# Determination of the biaxial strain in the (001) plane at which Al5Sb3As2 (I-4m2) attains a specified mean nearest-neighbour distance

A value of the biaxial strain in the (001) plane is sought for which Al5Sb3As2 (I-4m2) has a mean nearest-neighbour distance of 2.6092 Å, within 0.0006 Å. The mean nearest-neighbour distance is calculated with SevenNet-l3i5 using SevenNet. The available settings are restricted to 0, +0.5, +1 and +1.5 %.

Starting at 0 %, the calculation yields 2.5958 Å. A value that is too low has been obtained up to this point. Given that stretching a crystal usually moves its atoms apart, the next run is made at +0.5 %. The result is 2.6001 Å.

From a straight line through the two latest points, the target is expected at about +1.56 %. A run at +1.5 %, the nearest possible setting, gives 2.6088 Å. The target of 2.6092 Å is thus reached within the tolerance, and the search ends here.

A complete record of the runs, arranged in the order of execution, is given in the table below.

| strain (%) | mean nearest-neighbour distance (Å) |
|---|---|
| 0 | 2.5958 |
| 0.5 | 2.6001 |
| 1.5 | 2.6088 |